Using PBE in Quantum ESPRESSO 7.5, we look for the pressure that brings the change in volume per atom of KCl (rock salt) to -9.211 %, within 0.500 %. We restrict the search to 1, 2, 3 and 4 GPa, since these are the only settings at which a run is possible.

At 1 GPa, our first run yields -5.231 %.

Our first choice is the setting at one end of the range, and the result is too high. Only one side is left to search. We continue with 2 GPa, which gives -9.206 %. That value lies close enough to the target, -9.211 %, and we stop after two runs.